The task is to find, among 8 crystals that contain silicon, a crystal whose minimum direct gap is 1.51 eV within 0.10 eV. Each candidate is calculated in turn with N12-SX, using VASP. The crystal structures had been relaxed beforehand with r2SCAN. We start from the following table, which gives the known mean atomic mass of each candidate.

<table>
<tr><th>candidate</th><th>structure</th><th>mean atomic mass (u)</th></tr>
<tr><td>SiO2</td><td>P3_221</td><td>20.0</td></tr>
<tr><td>SiS2</td><td>P3_221</td><td>30.7</td></tr>
<tr><td>SiSe2</td><td>P3_221</td><td>62.0</td></tr>
<tr><td>SiGe3</td><td>P-3m1</td><td>61.5</td></tr>
<tr><td>Zn2SiSnO6</td><td>R3</td><td>37.4</td></tr>
<tr><td>MgSiSe3</td><td>R-3</td><td>57.9</td></tr>
<tr><td>Ru2SiGe</td><td>P2_1</td><td>75.7</td></tr>
<tr><td>Cu2SiSe3</td><td>Cc</td><td>65.3</td></tr>
</table>

Earlier results for crystals that contain silicon show that those with a higher mean atomic mass mostly have a smaller minimum direct gap. We use this to guide the choice.

The first candidate is Ru2SiGe, whose minimum direct gap comes out at 0.88 eV.

The target has not been reached, and so the next choice is SiSe2, with a lower mean atomic mass (62.0 u). This gives 2.77 eV.

From a linear estimate, a mean atomic mass of about 71.1 u should hit the target. Of the remaining crystals, Cu2SiSe3 is closest at 65.3 u, and its result is 1.46 eV.

This crystal is therefore the one we wanted, found after three runs.